Which of 13 crystals of three elements has a density of 6.817 g/cm³, within 0.400 g/cm³? The density was calculated with PBEsol in the unnamed plane-wave code, one candidate at a time. We already know the mean atomic mass for all candidates, as shown below.

```
candidate,mean atomic mass (u)
FeNi2Pt (P4/mmm),92
CoMo3B3 (Cmcm),54
Rb2PdI6 (Fm-3m),115
MnCo2Sn3 (Imma),88
Ta5W3C8 (R-3m),97
AgBiF4 (Cmmm),65
TiNi4Ge3 (Im-3m),63
HfVO4 (P2_1),49
Ti6GaIn (P-6m2),59
V2AlC (P6_3/mmc),35
Sc4InN5 (R-3m),36
Au8GePb3 (P-4m2),189
TiTa3C4 (Pmmm),80
```

The choice is guided by earlier results for crystals of three elements. In these, crystals with a higher mean atomic mass mostly also have a higher density.

Starting with Sc4InN5, the calculated density is 5.300 g/cm³. Since the value is too low, the next candidate should have a higher mean atomic mass. That is CoMo3B3, at 54 u, and it yields 8.946 g/cm³. A linear estimate from the last two results points to a mean atomic mass near 43 u. The closest remaining candidate is HfVO4, at 49 u, which yields 8.007 g/cm³. Result: none. Judging by the results so far and the search rule, the mean atomic mass of the wanted crystal should be between 36 u and 49 u. No candidate left to try has a mean atomic mass in that range. The best result, 8.007 g/cm³, belongs to HfVO4.